### A search among crystals of space group P-4m2 for a given longitudinal speed of sound

To find a crystal among 14 crystals of space group P-4m2 whose longitudinal speed of sound equals 4.538 km/s within 0.100 km/s, we calculated the longitudinal speed of sound candidate by candidate using MACE-MPA-0 in MACE.

Earlier calculations provide the volume per atom for each candidate, and these values are collected in the following table.

| candidate | volume per atom (Å³) |
|---|---|
| TiTa3Co8 | 12.669 |
| GeC3 | 8.743 |
| NbSnC2 | 15.624 |
| Al2Ga2Sb3As | 28.280 |
| Ga3BP2N2 | 13.826 |
| Ge3Sn | 26.062 |
| ZnBeS2 | 17.204 |
| FeNi3Pt4 | 13.656 |
| VAlN2 | 11.022 |
| Mg3CdCu8 | 14.633 |
| Ta5NbSb2 | 18.551 |
| CdSnAs2 | 29.587 |
| AlIn5P6 | 25.587 |
| Ga3CuP2Se2 | 21.772 |

The choice of candidates was guided by earlier results for crystals of space group P-4m2, in which a larger volume per atom mostly goes together with a lower longitudinal speed of sound.

For the first candidate, FeNi3Pt4, we obtain a longitudinal speed of sound of 4.718 km/s.

The value exceeds the target, and we therefore selected Mg3CdCu8, whose volume per atom of 14.633 Å³ is larger. Its calculation gives 4.626 km/s.

This candidate is accordingly the crystal in question, which brought the search to an end.